Our goal here is a density of 11.025 g/cm³ for ZrWN2 (P-6), within 0.020 g/cm³. We vary the biaxial strain in the (0001) plane and calculate each setting with PBEsol in SIESTA. The runs are limited to -3, -2, -1 and 0 %, and nothing in between.

The first run, at -2 %, gives 11.190 g/cm³. Right now we are too high. Here the physics helps: stretching a crystal usually lowers its density. That points us to -1 %, which gives 11.031 g/cm³. Close enough: the result sits within the tolerance, so the search ends here.